The question here is which strain along [1-100] under uniaxial stress sets the volume per atom of Ti5Al2C3 (R-3m) to 13.163 Å³, within 0.007 Å³, and we answer it with CHGNet 0.3.0 calculations in the chgnet package. Only the settings -1, 0, +1 and +2 % are open to calculation.

At -1 %, the first run yields 13.123 Å³. The value so far is too low. Since stretching a crystal usually gives it more volume, the next run moves to 0 %, which gives 13.168 Å³.

This lies within the tolerance of the target, so the search ends. Between the runs, the value of exactly 13.163 Å³ corresponds to about -0.11 %.